## How to find the biaxial strain in its plane that gives TiSe2 (single layer) a wanted film height

Here we search for the biaxial strain in its plane that gives TiSe2 (single layer) a film height of 3.156 Å, with a tolerance of 0.009 Å, by running vdW-DF-cx calculations in SIESTA. Runs are available at -3, -1.5, 0, +1.5 and +3 % and at no other settings.

Our starting point is -3 %, which gives 3.205 Å.

The value from the first run, made at the end of the range, is too high. The remaining settings all lie on one side, so -1.5 % comes next. It yields 3.158 Å. That is within the tolerance, and no further runs are needed.